I wanted to find the pressure at which TiSnS4 (P3m1) has a band gap of 0.718 eV, give or take 0.020 eV, and used GLLB-SC in GPAW 26.7.0 to get there. I took the crystal structures from an earlier relaxation with PBE+D3(BJ) and did not relax them again. For this I'm restricted to runs at 0, 0.5, 1, 1.5 and 2 GPa.

First I tried 0.5 GPa. That gives 0.943 eV. The value is above the target, and with a single point I can't tell the direction, so I tried 1 GPa next, which gives 0.866 eV. The straight line through the last two results hits the target around 1.96 GPa. The closest setting is 2 GPa, and that gives 0.722 eV. That falls inside the tolerance, and the search took three runs in total.